Which of 12 crystals that contain germanium has a shear modulus of 44.61 GPa, within 4.00 GPa? Candidates are calculated one at a time with SevenNet-0 in SevenNet 0.13.0.

The formation energy of each candidate is known from earlier calculations. The values are listed below.

\begin{tabular}{lrr}
\hline
candidate & structure & formation energy (eV/atom) \\
\hline
In2SiGeO7 & Cm & -1.97 \\
HfGeN2 & P4/mmm & -0.54 \\
Si3Ge3N8 & R3 & -0.54 \\
Ni2Pd2SiGe3 & Pm & -0.43 \\
Si2GeSnO8 & C2/m & -2.07 \\
Co3Ni5Si3Ge5 & Pm & -0.38 \\
NiPdGe2 & P2\_1/c & -0.35 \\
Ge3Sn3N8 & P-6 & 0.10 \\
ZrSiGeSnO8 & Pm & -2.23 \\
Hf3Co3Si2Ge & P-62m & -0.76 \\
MgZnGeSnO6 & R3 & -1.85 \\
Pd2SiGe & Pmc2\_1 & -0.51 \\
\hline
\end{tabular}

For crystals that contain germanium, earlier results link the formation energy to the shear modulus. Those with a higher formation energy mostly have a lower shear modulus. The search makes use of this trend. The first candidate is MgZnGeSnO6, with a shear modulus of 54.01 GPa. The value lies above the target. The next choice is Hf3Co3Si2Ge, with a higher formation energy of -0.76 eV/atom. It gives 53.50 GPa. Too high a result calls for a higher formation energy. The candidate HfGeN2, at -0.54 eV/atom, gives 68.14 GPa. HfGeN2 does not follow the rule of thumb, as its result moved away from the target. Other factors besides the formation energy play a role. Since the value is too high, Ge3Sn3N8 is taken next for its higher formation energy of 0.10 eV/atom. The result is 46.78 GPa. The crystal therefore meets the target. No further candidates were examined.